Calculations with GPAW 26.7.0, using PBE, are employed to determine the biaxial strain in the (001) plane at which the Fermi velocity of MnCoNiPt (Pmmm) equals 2.904 ×10⁵ m/s to within 0.020 ×10⁵ m/s. Calculations are, however, available only at 0, +1.5, +3 and +4.5 %, so the answer must be drawn from these settings alone.

The first run, at 0 %, gives 2.593 ×10⁵ m/s.

+1.5 % is taken next, because the first run, made at the outermost setting, returned a value that was too low and so left only one direction open. The value at +1.5 % is 2.771 ×10⁵ m/s.

Taking the last two results to lie on a straight line gives an estimate of about +2.6 %, and the run is made at the nearest available setting, +3 %. It gives 2.899 ×10⁵ m/s.

The target of 2.904 ×10⁵ m/s is thereby met to within the tolerance, and the search stops here.